Calculations with LDA in Elk were made for one candidate after another, to find among 11 crystals that contain indium one with a band gap of 0.68 eV within 0.03 eV. Before these calculations, all structures had been relaxed using PBEsol. The known values of mean atomic mass for the candidates were:

```
candidate   structure  mean atomic mass (u)
InAgSeS           R3m                 83.43
In2AsN          P-4m2                 79.64
Li2InSn       Heusler                 61.85
Ga3InP4         P-43m                 55.99
InBSbP           P3m1                 69.59
InNiPd2         F-43m                 96.59
InP          wurtzite                 72.90
Sc3InN4          Cmmm                 38.21
InPt3      Cu3Au type                175.01
AlInAs2           R3m                 72.91
InAlSb2         P-4m2                 96.33
```

In earlier results for crystals that contain indium, those with a higher mean atomic mass had mostly shown a smaller band gap. The candidates were selected on this basis.

The first candidate, InBSbP, gave a band gap of 0.17 eV. This was too low, so a crystal with a lower mean atomic mass came next: Sc3InN4, with 38.21 u. It gave 0.67 eV. This crystal was the one sought, and no further candidates were examined.